**Matching a required transverse speed of sound within crystals that contain phosphorus**

Goal: among 9 crystals that contain phosphorus, find one with a transverse speed of sound of 3.053 km/s within 0.070 km/s. The transverse speed of sound is computed with PET-MAD-S 1.6 in UPET for one candidate after another. The candidates and their mean nearest-neighbour distances, taken from earlier calculations, are listed below.

| candidate | structure | mean nearest-neighbour distance (Å) |
|---|---|---|
| W3P2N | R32 | 2.3341 |
| Al4Sb2AsP | P3m1 | 2.5067 |
| AlInBiP | R3m | 2.5964 |
| Nb4P4SeS3 | C2 | 2.4788 |
| Al2AsP | P2_1/m | 2.3785 |
| ZnBeGe2As2P2 | C2 | 2.2780 |
| Al4GaAs2P3 | Imm2 | 2.3878 |
| In6Sb3As2P | Cm | 2.6623 |
| Al3PN2 | P3m1 | 1.9636 |

Earlier results for crystals that contain phosphorus show that those with a larger mean nearest-neighbour distance mostly have a lower transverse speed of sound. This relation guides the choice among the candidates. I began with Al2AsP. Its transverse speed of sound comes out as 3.619 km/s. Above the target, so next comes Al4Sb2AsP, whose mean nearest-neighbour distance is larger at 2.5067 Å. It gives 3.000 km/s. That matches the target of 3.053 km/s, and the search ends after two runs.